Searching among crystals of space group P-3m1 for a target formation energy

To find the crystal among 13 crystals of space group P-3m1 whose formation energy is −0.39 eV/atom, within 0.08 eV/atom, the candidates were calculated one by one with VASP at the PBE+D3(BJ) level.

The mean nearest-neighbour distance of each candidate is already known from earlier calculations and is listed in the table below.

| candidate | mean nearest-neighbour distance (Å) |
|---|---|
| Li2Ag4Se3 | 2.6517 |
| ZrTi4Se10 | 2.5716 |
| Nb2Se3S | 2.5489 |
| ReWS4 | 2.3993 |
| Pt3Te2Se4 | 2.5821 |
| AlBSb2 | 2.2872 |
| Ti2TeSe3 | 2.5941 |
| Al2GePbO6 | 1.9062 |
| V2SeS3 | 2.3614 |
| ZrHfO4 | 2.1083 |
| WTeS | 2.5225 |
| Li2MgO2 | 1.9472 |
| CaH2O2 | 1.2524 |

For crystals of space group P-3m1, earlier results indicate that a larger mean nearest-neighbour distance usually goes together with a higher formation energy. This helped in deciding which candidate to try.

The search begins with CaH2O2, for which the calculation gives −1.96 eV/atom.

Since the result is too low, I chose a crystal with a larger mean nearest-neighbour distance next, namely Al2GePbO6 (1.9062 Å), and it gives −1.94 eV/atom.

The value is below the target, so the search moves to a candidate with a larger mean nearest-neighbour distance. This is WTeS, whose mean nearest-neighbour distance is 2.5225 Å, and it gives −0.44 eV/atom.

This value is sufficiently close to the target, so this crystal is the one the search was aiming for.